# Finding a suitable density of states near the Fermi level among crystals that contain scandium

Using revPBE in FLEUR, we calculate the density of states near the Fermi level of 13 crystals that contain scandium one at a time until one reaches 1.25 states/eV per atom, within 0.06 states/eV per atom. Structural relaxation had been carried out beforehand with PBEsol, and these structures were used without change.

The table below lists the mean atomic mass of each candidate, which is already known.

| candidate | mean atomic mass (u) |
|---|---|
| ScH2 (fluorite) | 15.7 |
| ScN (rock salt) | 29.5 |
| ScBr2 (fluorite) | 68.3 |
| ScAl3 (Cu3Au type) | 31.5 |
| ScTi3O4 (Cmmm) | 31.6 |
| Sc3AgN (Pm-3m) | 51.3 |
| ScTiIr4 (F-43m) | 143.6 |
| Sc6NiTe2 (P-62m) | 64.8 |
| Sc3InN (Pm-3m) | 52.7 |
| Li2ScAg2 (C2/m) | 54.9 |
| ScTi3C4 (Cmmm) | 29.6 |
| YSc3N (Pm-3m) | 47.6 |
| ScB2 (P6/mmm) | 22.2 |

Earlier results for crystals that contain scandium show that those with a higher mean atomic mass mostly have a higher density of states near the Fermi level. This trend guides the choice among the candidates.

1. For Sc3InN, the first candidate, the calculated density of states near the Fermi level is 0.47 states/eV per atom.
2. That falls short of the target, which points to a higher mean atomic mass. The next candidate is ScBr2 (68.3 u), and it yields 1.91 states/eV per atom.
3. Drawing a straight line through the two most recent results, the target corresponds to a mean atomic mass of roughly 61.1 u. Of the candidates left, Sc6NiTe2 (64.8 u) is nearest, and its result is 1.25 states/eV per atom.

That crystal meets the target within the tolerance, so the search concludes here, having taken three runs.